Finding the biaxial strain in the (100) plane for a set mean nearest-neighbour distance in GdCuSb2 (P4/nmm)

Runs with CHGNet 0.3.0 in the chgnet package determine the biaxial strain in the (100) plane at which GdCuSb2 (P4/nmm) has a mean nearest-neighbour distance of 2.8789 Å, within 0.0008 Å. Only the settings -1.5, -1, -0.5 and 0 % are available for this search.

The first run, at −1 %, gives 2.8871 Å. So far the result is too high, and stretching a crystal usually moves its atoms apart. The next run therefore uses −1.5 % and yields 2.8791 Å. This lies within the tolerance, so the search stops here.